The aim here is a mean nearest-neighbour distance of 2.413 Å for NiPt3Si3Ge (Pm), to within 0.001 Å, by adjusting the biaxial strain in the (010) plane. Each trial is a calculation with PET-OMat-S in UPET. Only the following settings can be computed: -3.6, -2.4, -1.2 and 0 %.

The first run, at 0 %, gives 2.419 Å. It is known that stretching a crystal usually moves its atoms apart. Because the result obtained so far is too high, the next run uses -2.4 %, and it yields 2.411 Å.

The target lies between the results at -2.4 % and 0 %, so the next run is at -1.2 %, between the two. It gives 2.414 Å. That result lies within the tolerance, and the search ends here, after three runs.